Searching crystals that contain nickel for a crystal with a given longitudinal speed of sound

Among 13 crystals that contain nickel, the search looks for one with a longitudinal speed of sound of 3.234 km/s, within 0.100 km/s. Each candidate is calculated separately with MACE-MPA-0 in MACE. Already known for every candidate is the mean atomic mass, listed here:

\begin{tabular}{lr}
\hline
candidate & mean atomic mass (u) \\
\hline
FeNi2Pt (C2/m) & 92.1 \\
AlNiCuRh (Pmm2) & 63.0 \\
AlNiCu (Imma) & 49.7 \\
NiPtSiGe (Pmc2\_1) & 88.6 \\
CsNdNi4As4 (C2/m) & 81.2 \\
Fe2Co3Ni6Ru (Cm) & 61.8 \\
Ni2Au (Immm) & 104.8 \\
NiReBi (half-Heusler) & 151.3 \\
Co2NiRu (P4/mmm) & 69.4 \\
HfV2NiSi4 (Pm) & 56.4 \\
Fe2Ni4PdPt (Pmm2) & 81.0 \\
Ni2SiGe (Pmn2\_1) & 54.5 \\
Mn3Co2NiSi6 (Cmmm) & 42.5 \\
\hline
\end{tabular}

Earlier results for crystals that contain nickel show that those with a higher mean atomic mass mostly have a lower longitudinal speed of sound. The search uses this to choose the next candidate.

For Ni2SiGe, the first candidate, the result is 5.742 km/s. The result lies above the target. Next is Ni2Au, whose mean atomic mass of 104.8 u is higher, and the calculation gives 4.162 km/s. The result is too high, so the next candidate has a higher mean atomic mass: NiReBi, with 151.3 u. It gives 3.223 km/s. That is within the tolerance, which ends the search with this crystal.